# Selection of a crystal from crystals of space group P-6m2 that contain scandium for a set elastic constant C13

To identify which of 9 crystals of space group P-6m2 that contain scandium had an elastic constant C13 of 22.2 GPa within 3.0 GPa, the candidates were calculated individually with MACE-MPA-0 in MACE.

Previously calculated values of the formation energy for the candidates were as follows.

```
candidate,formation energy (eV/atom)
Sc2CuAgO4,-2.46
Sc2GaInS6,-1.09
Y2ScAlO6,-3.52
Sc2GaInSe6,-0.94
CaMg4Sc,-0.03
Sc4GaIn,-0.42
Sc2GaInO6,-2.69
Lu2ScGaS6,-1.55
ScNbBr2N2,-0.82
```

Earlier work on crystals of space group P-6m2 that contain scandium had shown a general tendency for a higher formation energy to accompany a lower elastic constant C13, and the search followed this tendency. The search began with Sc2GaInS6, which gave an elastic constant C13 of 57.6 GPa. As the value exceeded the target, the next candidate was CaMg4Sc, whose formation energy was higher at −0.03 eV/atom. The result was 20.2 GPa. With this result the search was complete, as the crystal met the target.